Here the task was to find, among 11 crystals that contain zirconium, a crystal with a volume per atom of 11.347 Å³ (tolerance 0.300 Å³). We worked through them one by one with SevenNet-l3i5 calculations in SevenNet. For every candidate the mean atomic mass was on hand from the start, listed in the table below.

```
candidate    structure  mean atomic mass (u)
LiZrNbAu          Pmm2                 97.01
ZrSi7C8            R3m                 23.99
BaCaZr2O6         Imm2                 45.59
Zr2TiVC4          Pmmm                 41.16
Sr2ZrFeO6        Fm-3m                 41.83
ZrIr3       Cu3Au type                166.97
ZrHfC2          P4/mmm                 73.43
Zr4SiO10          R-3m                 36.86
BaSrZrHfO6        Pmmm                 59.07
Zr2Hf3C5          Immm                 77.80
ZrAlGa2        Heusler                 64.41
```

We relied on a trend from earlier results for crystals that contain zirconium: a higher mean atomic mass mostly came with a larger volume per atom. The first candidate was ZrHfC2, and its volume per atom came out as 12.875 Å³. That was too high, so the next crystal had a lower mean atomic mass. It was BaCaZr2O6, with 45.59 u, and it gave 14.456 Å³. For BaCaZr2O6 the value went the wrong way, which showed that mean atomic mass did not tell the whole story. The search continued. With the result above the target, we chose ZrSi7C8, which had a lower mean atomic mass at 23.99 u, and got 11.219 Å³. This was the crystal we wanted, so we stopped there.